Among 11 crystals of space group C2/m, one with a Debye temperature of 354.1 K ± 10.0 K is sought. Each candidate is calculated in turn, using PET-OMat-S in UPET. Mean nearest-neighbour distance from earlier calculations, by candidate:

| candidate | mean nearest-neighbour distance (Å) |
|---|---|
| TiTa4NbC4 | 2.175 |
| Zr5TiN6 | 2.245 |
| Zr2Hf2CN3 | 2.279 |
| Ag2GePbS4 | 2.669 |
| ZrTaNb4N6 | 2.210 |
| Si5Pb | 2.406 |
| Hf2SiN3 | 2.056 |
| MnSb4 | 2.603 |
| TaW4 | 2.754 |
| Zr2HfMoN4 | 2.215 |
| AlIn4N5 | 2.226 |

Among crystals of space group C2/m, a larger mean nearest-neighbour distance mostly goes with a lower Debye temperature, according to earlier results. The search uses this.

Hf2SiN3 is calculated first: 542.4 K. Above target. Si5Pb, whose mean nearest-neighbour distance is larger at 2.406 Å, gives 359.8 K. This is the crystal that was sought. The search ends.